**Finding the biaxial strain in the (001) plane that gives BiSCl (Pnma) the wanted effective electron mass**

For BiSCl (Pnma), I searched for the biaxial strain in the (001) plane that gives an effective electron mass of 0.696 mₑ, within 0.006 mₑ. The runs used r2SCAN+D3(BJ) in GPAW 26.7.0. At the moment the only settings I can compute are -1, -0.5, 0, +0.5 and +1 %.

The first run, at 0 %, gives 0.660 mₑ. The value is below the target. With a single run the direction is unclear, so I tried -1 %. That gives 0.604 mₑ. The linear estimate from the last two runs is about +0.64 %. I used +0.5 %, the closest setting, and got 0.693 mₑ. This is close enough to 0.696 mₑ. The search ends after three runs.

Here are all the runs, in the order I made them.

```
strain (%)  electron mass (mₑ)
0                        0.660
-1                       0.604
0.5                      0.693
```